The question addressed is at which share of Ge replaced by Si the Debye temperature of Mg2Ge (antifluorite) reaches 446.84 K, within 8.00 K. This is answered by PET-OMat-S calculations in UPET 0.3.1. Calculations can be carried out only at the following settings: 0, 25, 50, 75 and 100 %.

A first run was made at 100 %, giving 569.53 K. The first run used an extreme setting and gave too high a value. The search can therefore proceed in one direction only, and 75 % is selected next. The result is 527.08 K. The linear estimate based on the last two runs is about 28 %. Since 25 % is the nearest available setting, it was chosen, giving 447.32 K. The result lies within the tolerance of the target, and no further runs are made. In total, three runs were required.